### The density of CaO (rock salt) as a function of share of O replaced by Se

We ask at which share of O replaced by Se the density of CaO (rock salt) reaches 3.876 g/cm³, within 0.020 g/cm³. LDA calculations in SIESTA answer this. Calculations are available only at 0, 25, 50, 75 and 100 %.

The first run, at 100 %, gives 4.054 g/cm³.

The search began at an end of the available settings. That result exceeds the target. The next candidate is 75 %, on the only side left. It yields 3.890 g/cm³.

It matches the target of 3.876 g/cm³ within the tolerance. No further runs are needed.